# Target volume per atom for Ga3InN4 (P-4m2): search over biaxial strain in the (001) plane

The aim is to find the biaxial strain in the (001) plane at which the volume per atom of Ga3InN4 (P-4m2) reaches 12.48 Å³, within 0.02 Å³. This is determined by calculations with PBEsol in VASP. Calculations are available only at the following settings: -1.2, 0, +1.2 and +2.4 %.

The search starts at 0 %, with a result of 12.31 Å³. It is known that stretching a crystal usually gives it more volume. As the value was too low, the search moved to +1.2 %, and the result was 12.43 Å³. The direction was correct but the step too small. Continuing to +2.4 % gives 12.55 Å³. The target of 12.48 Å³ falls between the results for +1.2 % and +2.4 %, which are neighbouring settings. Both results miss it by more than the tolerance. The nearest is +1.2 %, which gives 12.43 Å³. On a straight line between the two, the target corresponds to roughly +1.7 %.